The transverse strain of NbAl3 (I4/mmm) depends on the strain along [110] under uniaxial stress, and the task is to find the setting at which it equals -0.11 % within 0.03 %. All calculations use PET-MAD-S 1.6 in UPET. It should be kept in mind that the runs are restricted to the settings -2, -1, +1 and +2 %.

The search begins at -1 %, where the result is 0.14 %. So far the value is too high. Since a crystal that is stretched in one direction usually shrinks across it, the next setting should lie on the side that corrects this, and +1 % was chosen. It gave -0.11 %. This result lies close enough to the target, so no further runs are needed.